For Na2CO3 (C2/m), the biaxial strain in the (001) plane is varied until the minimum direct gap is 6.539 eV within 0.006 eV. Each run is a PBE0@PBE calculation in GPAW. Relaxation was done separately, with PBE, ahead of these calculations. Possible settings: -2.4, -1.2, 0, +1.2 and +2.4 % only.

At +2.4 % the result is 6.416 eV. Result too low at the extreme setting used first. Only one side is left to try, starting with 0 %: 6.495 eV.

By a straight line through the last two points, the target lies at about -1.3 %. The run at -1.2 %, the closest setting available, gives 6.520 eV. Drawing a straight line through the last two results puts the target near -2.1 %. Next run at -2.4 %, the nearest available, gives 6.538 eV. Target reached within the tolerance after four runs, so no further runs are needed.